Crystals of space group C2/m that contain oxygen: search for a prescribed minimum direct gap

Among 10 crystals of space group C2/m that contain oxygen, which one has a minimum direct gap of 4.3 eV, to within 0.1 eV? Candidates are calculated one after the other with LAK in VASP. Values of the mean nearest-neighbour distance from earlier calculations are available for each candidate and are shown in the table below.

| candidate | mean nearest-neighbour distance (Å) |
|---|---|
| ZnGe2O3 | 2.004 |
| La2LuAlO6 | 2.053 |
| Li5TaO5 | 1.969 |
| Sc2Si2O7 | 1.711 |
| NbAlO4 | 1.862 |
| ZnSn2O3 | 2.124 |
| Pb2TeO5 | 2.022 |
| ZrHf3O8 | 2.094 |
| ZnPb2O3 | 2.125 |
| Hf2SiGeO8 | 1.874 |

Previous calculations on crystals of space group C2/m that contain oxygen show a tendency for the minimum direct gap to be smaller when the mean nearest-neighbour distance is larger. This tendency informs the choice of the next candidate.

For Sc2Si2O7, the first crystal considered, the calculation gives 5.2 eV. This is too high, so a crystal with a larger mean nearest-neighbour distance is chosen next: Hf2SiGeO8, with a mean nearest-neighbour distance of 1.874 Å. It gives 2.4 eV. The value lies below the target. The search therefore moves to NbAlO4, whose mean nearest-neighbour distance of 1.862 Å is smaller, and obtains 4.3 eV. This crystal is therefore the one sought, and the search ends after three runs.